The Debye temperature of Ga2CdS4 (I-4) depends on the pressure. The setting at which it reaches 290 K, within 1 K, is located here by calculations with PBEsol in VASP 6.6.1. Only the settings 0, 1.5, 3 and 6 GPa are accessible to calculation.

At 0 GPa, the starting point, the result is 279 K. The first run used a setting at one end of the available range, and its result was too low. Only settings on one side therefore remain, and the next run uses 3 GPa, which gives 288 K.

The previous step was in the correct direction but insufficient. Continuing to 6 GPa gives 294 K. No available setting meets the tolerance. The results for 3 GPa and 6 GPa, which are neighbours, enclose the target of 290 K, and linear interpolation between them places it at about 4.0 GPa. The nearest result is that of 3 GPa, namely 288 K.

The runs described above are listed below in the order in which they were carried out.

```
pressure (GPa)  elastic Debye temperature (K)
0                                         279
3                                         288
6                                         294
```